The question is at which biaxial strain in the (0001) plane the band gap of GaN (wurtzite) reaches 1.55 eV, within 0.01 eV. We answer it with PBE calculations in the unnamed code. We can only run the calculation at a fixed set of settings, namely -1.5, -0.75, 0, +0.75 and +1.5 %.

At 0 %, the first calculation comes out at 1.71 eV. The result is too high. To find out which direction helps, we make a second run at −0.75 %, which comes out at 1.75 eV.

Wrong direction. So we switch to the other side and try +0.75 %, which gives 1.64 eV. A linear estimate from the last two points puts the target near +1.98 %. So we go to +1.5 %, the closest available setting, and get 1.54 eV. That meets the target of 1.55 eV within the tolerance. The search took four runs in total.